The longitudinal speed of sound was to come to 3.947 km/s, within 0.100 km/s, for one of 10 crystals of space group C2. The candidates were calculated singly with PBEsol in the unnamed code. Each candidate's volume per atom, known from previous calculations, is shown in the table below.

\begin{tabular}{lr}
\hline
candidate & volume per atom (Å³) \\
\hline
In2Ag2SeS3 & 24.63 \\
Li2ZnSiSe2S2 & 20.30 \\
Ga3InB2P6 & 17.46 \\
Al2Ga4PN5 & 12.39 \\
NaLi3Nb4O12 & 12.09 \\
Na2Al2SeS3 & 23.08 \\
MgGa2Te2Se2 & 28.21 \\
Hf6Ta2Si2GeC & 16.72 \\
Ta2Zn3CdN6 & 11.89 \\
Al2Au2SeS3 & 20.84 \\
\hline
\end{tabular}

The candidates were ordered using earlier results for crystals of space group C2: in those, a larger volume per atom mostly meant a lower longitudinal speed of sound.

The calculation for Na2Al2SeS3, taken first, gave 4.450 km/s.

Being too high, the result pointed to a larger volume per atom. In2Ag2SeS3 (24.63 Å³) was calculated next and gave 3.934 km/s.

Its result matched 3.947 km/s within the tolerance, which made it the crystal looked for.